For MgO (wurtzite), we want a mean nearest-neighbour distance of 1.9666 Å (within 0.0010 Å) and ask which thickness of a film with (11-20) faces gives it. Calculations with rigid-ion Morse in LAMMPS were used to find out. Our choice was restricted to the settings we could actually run, which were 6.6, 9.9, 13.2 and 16.5 Å.

The run at 9.9 Å comes out at 1.9611 Å. The result is too low. With only one point the direction is unclear, so we checked 13.2 Å as well: 1.9672 Å. We stopped here, since this result is within the tolerance. In total the search took two runs.